Using CP2K at the PBE level, I search for the biaxial strain in the (001) plane that brings the band gap of Mg2SiSnN4 (C2) to 2.225 eV, with a tolerance of 0.020 eV. For the crystal structures, I relied on a prior relaxation performed with r2SCAN. The settings available to me were 0, +1.2, +2.4 and +3.6 %, and I have no results in between.

A first calculation at 0 % results in 2.383 eV. My first result, obtained at one limit of the settings, exceeded the target. With only one direction left to explore, I ran +2.4 % next and obtained 2.077 eV. Drawing a straight line through the two most recent results, I place the target at about +1.2 %. The calculation at +1.2 %, the closest setting available, yields 2.230 eV. This is close enough to 2.225 eV to meet the tolerance, and I stopped there.

Below, the runs appear in the order of their execution.

```
strain (%),band gap (eV)
0,2.383
2.4,2.077
1.2,2.230
```